The aim is to locate the share of Zn replaced by Cd for which the lattice parameter a of ZnO (wurtzite) comes to 3.53 Å within 0.02 Å, using CHGNet 0.3.0 in the chgnet package. Only 0, 33.3, 50, 83.3 and 100 % are available as settings for the runs.

The first run, at 100 %, gives 3.66 Å. The first run used the setting at the very end of the range, and its result was too high, so the search continued with the settings on the only side left, beginning with 50 %. It gave 3.48 Å. Since the target falls between the values at 50 % and 100 %, 83.3 % was chosen as the next point, which yields 3.60 Å. The search ends without a match. Between 50 % and 83.3 %, two adjacent settings, the result passes through 3.53 Å, but neither falls within the tolerance. The nearer of the two is 50 %, giving 3.48 Å, and a linear estimate places the target near 64 %.